The search covers 9 crystals that contain indium, with the goal of a Debye temperature of 786 K to within 10 K. Candidates are calculated one by one with PBEsol as implemented in VASP 6.6.1.

Before the search, the mean atomic mass of all candidates is known. The values are given below.

```
candidate          mean atomic mass (u)
Al2InP2N (I-4m2)                   40.8
LuGa2InO6 (P-3m1)                  52.5
YScIn2N4 (I-4m2)                   52.4
Al2GaInSb4 (Cm)                    90.7
AlIn3N4 (Pm)                       53.4
GaInP2 (R3m)                       61.6
Al2Ga2InAs5 (R3m)                  68.3
AlInAg2Te4 (I-4)                  108.5
Sc5InN6 (C2/m)                     35.3
```

Among crystals that contain indium, a higher mean atomic mass has mostly gone with a lower Debye temperature in earlier results, and the search makes use of this.

For the first candidate, GaInP2, the calculated Debye temperature is 348 K. The result lies below the target, so the search turns to Sc5InN6, whose mean atomic mass of 35.3 u is lower. Its calculated value is 780 K. Since this result is within the tolerance of the target value, the search among the candidates is complete.